We want to find the pressure at which GaIn3TeSe3 (P3m1) has a density of 5.818 g/cm³, to within 0.020 g/cm³, using PBE+D3(BJ) calculations in VASP 6.6.1. Calculations are available only at the following settings: 0, 0.5, 1 and 2 GPa.

The first run, at 0 GPa, gives 5.462 g/cm³. With the result too low, we can rely on a simple physical fact: pressure raises the density. The setting that this suggests next is 0.5 GPa, and it gives 5.564 g/cm³. A straight line through the last two runs reaches the target at about 1.75 GPa. The nearest available setting is 2 GPa, which gives 5.812 g/cm³. Since this agrees with 5.818 g/cm³ within the tolerance, the search is complete after three runs.